**Finding the biaxial strain in the (0001) plane that gives Cd3HgSe2S2 (P3m1) a chosen maximum zone-centre phonon frequency without LO shift**

At which biaxial strain in the (0001) plane does the maximum zone-centre phonon frequency without LO shift of Cd3HgSe2S2 (P3m1) come to 271 cm⁻¹? The tolerance is 1 cm⁻¹. To answer this, I ran SevenNet-l3i5+D3(BJ) calculations in SevenNet. Runs are possible only at the following settings: 0, +1, +2 and +3 %.

The first run, at +3 %, gives 260 cm⁻¹. The first result, taken at the outermost setting, was under the target. The search can only move one way from there, so +2 % followed, giving 266 cm⁻¹.

A straight line through the last two runs reaches the target at about +1.2 %. The nearest available setting is +1 %. It gives 271 cm⁻¹. This value is close enough to 271 cm⁻¹. No further runs are needed.